Question: which biaxial strain in the (001) plane gives TaNbAl2O8 (Cm) a mean nearest-neighbour distance of 1.8711 Å, to within 0.0007 Å? Runs with UPET 0.3.1 at the PET-MAD-S 1.6 level settle it. The calculations are limited to 0, +1.2, +2.4 and +3.6 %.

At +3.6 %, the starting value is 1.8743 Å.

So far the result is too high, and stretching a crystal usually moves its atoms apart. The search therefore moves to +2.4 %, with 1.8742 Å.

Right direction, too short a step. Going on to +1.2 % gives 1.8707 Å.

The result is within tolerance, which ends the search after three runs.

By interpolation, the value 1.8711 Å itself lies at about +1.34 %.